### Picking out a crystal of wanted formation energy from crystals of space group R3m that contain chlorine

Target: a formation energy of -1.3161 eV/atom, within 0.0600 eV/atom, from a pool of 10 crystals of space group R3m that contain chlorine. Each run covers one candidate, using PBE in Quantum ESPRESSO 7.5.

The table below lists the mean nearest-neighbour distance for each candidate, as known from earlier calculations.

| candidate | mean nearest-neighbour distance (Å) |
|---|---|
| KLiICl | 2.98 |
| Hg2AsCl | 2.67 |
| KNaLi2I2Cl2 | 2.92 |
| Y2Ni3SbCl | 2.51 |
| Y2ClF | 2.58 |
| LiCuBrCl | 2.39 |
| NaAgBrCl | 2.85 |
| NaAuBrCl | 2.66 |
| KLaBrCl3 | 2.96 |
| Cs2IrI3Cl3 | 2.81 |

Guiding the search is a trend seen earlier in crystals of space group R3m that contain chlorine, whose members with a larger mean nearest-neighbour distance mostly show a lower formation energy.

For KLiICl, the first candidate, the result is -1.6108 eV/atom. With the result too low, we turn to NaAgBrCl, which has a smaller mean nearest-neighbour distance (2.85 Å). Result: -1.0755 eV/atom. The linear estimate from the last two results is a mean nearest-neighbour distance of about 2.91 Å. KNaLi2I2Cl2, with 2.92 Å, is nearest among those left and gives -1.5738 eV/atom. In short, no crystal was found for the target of -1.3161 eV/atom after three runs. Judging by the results and the search rule, the mean nearest-neighbour distance should lie between 2.85 Å and 2.92 Å, and no candidate left untried lies there. The closest so far is NaAgBrCl's -1.0755 eV/atom.